Calculations with r2SCAN+D3(BJ) in GPAW are used to answer one question: at which biaxial strain in the (0001) plane does GaIn3Te4 (P3m1) reach a minimum direct gap of 1.02 eV, within 0.03 eV? Runs can only be made at -3, -2, -1 and 0 %.

At 0 %, the starting point, the value comes out as 0.60 eV.

The opening run, at one extreme of the settings, fell short of the target. Because of this, only settings on one side are left. We try −2 % next and obtain 1.03 eV.

This meets the target of 1.02 eV within the tolerance. The search took two runs.

An interpolation between the runs puts the exact value of 1.02 eV at about −1.95 %.